This search looks among 15 crystals of space group P-6m2 for one whose phonon-limited resistivity at 300 K equals 4 μΩ cm, within 1 μΩ cm. Candidates are calculated one after the other with r2SCAN in the unnamed plane-wave code.

The following table gives the Drude plasma energy of the candidates, as obtained in earlier calculations.

```
candidate   Drude plasma energy (eV)
Sr2NiCuSb2                     3.153
ZrMoC2                         3.068
NiRu5                          7.180
InCu2Sb                        6.854
Au3Pt                          7.404
WMoC2                          3.667
HfTaN2                         4.472
Ru3Mo                          7.102
TaNb2CN2                       3.968
Sr2NiCuP2                      3.391
Sr2NiCuAs2                     3.250
CuRu5                          6.742
Ti2CN                          4.304
AlRu5                          5.947
Mo2SbP                         4.947
```

The choice of candidates is guided by earlier results for crystals of space group P-6m2: there, a higher Drude plasma energy mostly comes with a lower phonon-limited resistivity at 300 K.

For the first candidate, WMoC2, the calculation gives 10 μΩ cm.

To bring the value down, the next candidate should have a higher Drude plasma energy. The choice is Mo2SbP, at 4.947 eV, which gives 23 μΩ cm.

The calculation for Mo2SbP did not follow the rule of thumb and moved away from the target. This means the Drude plasma energy does not account for everything, and further candidates are tried. Because the value is too high, the search turns to Au3Pt, which has a higher Drude plasma energy (7.404 eV). The calculation gives 5 μΩ cm.

The search is complete after three runs, because this crystal matches the target within the tolerance.